Selection of a crystal by Young's modulus from crystals that contain indium

The aim is to find which of 11 crystals that contain indium has a Young's modulus of 60.95 GPa, within 7.00 GPa. The Young's modulus is calculated with PBEsol in VASP 6.6.1, one candidate at a time.

The table lists the formation energy of the candidates, taken from earlier calculations.

| candidate | structure | formation energy (eV/atom) |
|---|---|---|
| AlIn5As2P4 | Pmm2 | −0.25 |
| LuScAlInO6 | R3 | −2.94 |
| Al2GaInSb4 | R3m | −0.09 |
| Y2ScInN4 | I-4m2 | −1.37 |
| Sc2InBiN4 | P4/mmm | −0.67 |
| Al2GaIn2P5 | R3m | −0.36 |
| InCuAu2 | P4/mmm | −0.10 |
| LiIn2Pd | Heusler | −0.49 |
| LuInCuAu | F-43m | −0.49 |
| Al2In2AsP3 | Pm | −0.34 |
| AlIn2Sb3 | I-4m2 | −0.08 |

Among crystals that contain indium, a higher formation energy has mostly gone with a lower Young's modulus in earlier results. The search uses this as a guide. The first candidate is Al2GaIn2P5, with a Young's modulus of 102.84 GPa. This is too high, so a crystal with a higher formation energy is next: AlIn2Sb3, at −0.08 eV/atom. It gives 59.56 GPa. With the target of 60.95 GPa met within tolerance, this crystal ends the search. In total, two runs were made.